Choice of the strain along [010] under uniaxial stress for a prescribed minimum direct gap of ZrTiO4 (Pmma)

The target is a minimum direct gap of 2.221 eV ± 0.006 eV for ZrTiO4 (Pmma). The strain along [010] under uniaxial stress is varied and each setting is evaluated with PBEsol in VASP 6.6.1. Calculations are available only at the following settings: -1.5, -0.75, 0, +0.75 and +1.5 %.

The first run, at 0 %, gives 2.193 eV.

Since the value is too low and its dependence on the setting is unknown, a second point at +0.75 % is calculated: 2.164 eV.

The linear estimate is −0.72 %. The nearest setting, −0.75 %, is calculated next and gives 2.223 eV.

This lies within the tolerance, and the search ends.